We go through 11 crystals that contain germanium one at a time, computing the band gap with SCAN in VASP 6.6.1, until one lands within 0.040 eV of 0.343 eV. For each candidate, the mean nearest-neighbour distance is already known from earlier calculations. The table collects these values.

| candidate | mean nearest-neighbour distance (Å) |
|---|---|
| Si5Ge (P-3m1) | 2.361 |
| Si3Ge (P-4m2) | 2.366 |
| Co2NiPtSi2Ge2 (Pmm2) | 2.361 |
| Ge4Se3S (Pmmm) | 2.762 |
| Si5Ge (I-4m2) | 2.360 |
| Ta3GeSn2 (P3m1) | 2.685 |
| SiGe3 (P-6m2) | 2.416 |
| HfSi4GeC6 (P3m1) | 1.912 |
| Si2Ge3SnPbC (Pmm2) | 2.238 |
| Si9Ge (Cm) | 2.352 |
| ZrGe2SnO8 (Cmmm) | 1.932 |

For crystals that contain germanium, earlier results link a larger mean nearest-neighbour distance to a smaller band gap in most cases. That guides which candidate comes next.

Ta3GeSn2 goes first, with a band gap of 0.000 eV.

The result lies below the target. Next is SiGe3, whose mean nearest-neighbour distance is smaller (2.416 Å), and it yields 0.340 eV.

This is the crystal we want, and the search ends.